Goal: a band gap of 3.77 eV for Ga2O3 (R-3c), within 0.01 eV, set by biaxial strain in the (10-10) plane. All runs are r2SCAN calculations in the unnamed plane-wave code. Calculations can be set up at -3.6, -2.4, -1.2 and 0 % and at no other settings.

A first calculation at 0 % yields 3.55 eV. The opening run at the end of the available range fell short of the target. With one side excluded, -1.2 % is tried next. It gives 3.68 eV. A straight line through the last two runs reaches the target near -2.0 %. The nearest available setting, -2.4 %, gives 3.77 eV. This is close enough to 3.77 eV. The search is complete.

All runs are collected in the following table in the order of execution.

| strain (%) | band gap (eV) |
|---|---|
| 0 | 3.55 |
| -1.2 | 3.68 |
| -2.4 | 3.77 |